The aim here is to find the biaxial strain in the plane normal to [001] at which BaZrO3 (cubic perovskite) has an energy above the undeformed crystal of 4 meV/atom to within 1 meV/atom. We address this with PBE in the unnamed code. Runs are available at +0.6, +1.2, +1.8, +2.4 and +3 % and at no other settings.

Beginning at +2.4 %, we find 16 meV/atom. The value so far is too high. Since the energy rises as the crystal is deformed further, the next run moved to +1.8 %, which gave 9 meV/atom. The direction was right, but the step was too small. A run at +1.2 % gives 4 meV/atom. This meets the target of 4 meV/atom within the tolerance, which concludes the search.